Among 15 crystals that contain yttrium, we look for one whose effective electron mass comes to 0.9 mₑ, allowing 0.1 mₑ either way. We calculate the effective electron mass with PBE in VASP 6.6.1, one crystal at a time.

The following table gives one value per candidate: its band gap, as found in earlier calculations.

```
candidate     structure  band gap (eV)
Y3Al2BN6           P3m1            1.7
YScBN3               Pm            0.9
CsCaYTe3           Cmcm            1.5
Lu2Y2S5O             C2            2.4
Y12SiO20            I23            3.2
Y6ScInN8           R-3m            0.4
YAlIn2N4             Pm            0.7
YSc4Al4InN10        P-1            1.0
Na3YMgSe4         P-43m            2.1
YHSe              P-6m2            1.5
Y4ZrHfO10          Amm2            4.3
Y3Al2GaO9         P-3m1            2.8
Y2Sc2Al3N7         R-3m            0.4
LiYF4              R-3m            6.8
YSc4InN6             C2            0.7
```

Earlier calculations on crystals that contain yttrium show a trend that guides our choice: crystals of this kind with a larger band gap mostly have a larger effective electron mass.

1. First we take Na3YMgSe4, for which the effective electron mass is 0.5 mₑ.
2. Too low. So the next pick has a larger band gap. Y12SiO20, with 3.2 eV, gives 2.4 mₑ.
3. From a straight line through the two most recent results, we aim for a band gap of about 2.3 eV. The nearest candidate left is Lu2Y2S5O, at 2.4 eV, and the calculation gives 0.9 mₑ.

This falls within the tolerance, so the search is complete after three runs, and this crystal is our answer.